### Finding a crystal of a chosen band gap among crystals of space group R3

Target: a band gap of 2.530 eV, within 0.200 eV, among 12 crystals of space group R3. Each candidate is calculated in turn with LAK in VASP 6.6.1. The crystal structures had been relaxed with a different method, r2SCAN, before these calculations. The candidates, with their known mean atomic mass:

```
candidate   mean atomic mass (u)
SnAsPS6                       46
Cd3Se2S                       88
Zn3Se2S                       64
Co3PtSi4                      61
SnSbPS6                       52
Mg2HfGeSe6                    77
Sc2Ga3InN6                    41
Au4SnSb                      171
LiTi2BiO6                     41
Mg2SiGeO6                     25
SnBiPS6                       61
LaYAl2O6                      38
```

The choice was guided by earlier results for crystals of space group R3: where the mean atomic mass is higher, the band gap is mostly smaller. The search starts with Mg2SiGeO6, for which a band gap of 5.940 eV is obtained. Too high. Next comes Cd3Se2S, whose mean atomic mass is higher (88 u). Result: 1.521 eV. The last two results, joined by a straight line, point to a mean atomic mass of about 74 u. Nearest among those left is Mg2HfGeSe6 (77 u), which gives 0.453 eV. For Mg2HfGeSe6, the result went the wrong way, contrary to expectation from the mean atomic mass. Other factors evidently play a part. The search is continued. To bring the result up, Sc2Ga3InN6 is calculated next, with a lower mean atomic mass of 41 u. It gives 2.575 eV. With this, a crystal matching the target of 2.530 eV is identified. The search ends here.